Finding the strain along [010] under uniaxial stress that gives Fe5Co2Ni3 (P2/m) a chosen uniaxial stress

The aim is to find the strain along [010] under uniaxial stress at which the uniaxial stress of Fe5Co2Ni3 (P2/m) reaches −3.55 GPa, within 0.50 GPa. Calculations with PBEsol in VASP 6.6.1 answer this. The calculations are available only at the following settings: -2, -1, +1 and +2 %.

Starting at −1 %, the calculation returns −1.98 GPa. The last result was too high. The correction follows from the fact that more stretching needs more tensile stress. The next run was made at −2 %. This gave −4.48 GPa. The target of −3.55 GPa lies between the results for −2 % and −1 %. These two settings are neighbours among those available. Neither result lies within the tolerance. The closer of the two is −2 %, with −4.48 GPa. A straight line between the two results reaches the target at about −1.6 %.